At what pressure does the lattice parameter c of AgAuPd6Sn4 (P-3m1) come to 11.56 Å (within 0.01 Å)? To find out, we ran PBE calculations in CP2K. Only a fixed set of settings is available for runs, namely 0, 1.5, 3 and 6 GPa.

Starting at 0 GPa, we get 11.62 Å. Running 3 GPa next gives 11.51 Å. The choice of side comes from the fact that pressure usually shortens the lattice parameters, and the value before it was too high.

A linear estimate based on the last two runs lands at about 1.6 GPa. The run at the nearest setting, 1.5 GPa, gives 11.56 Å. This is close enough to the target of 11.56 Å, which ends the search after three runs.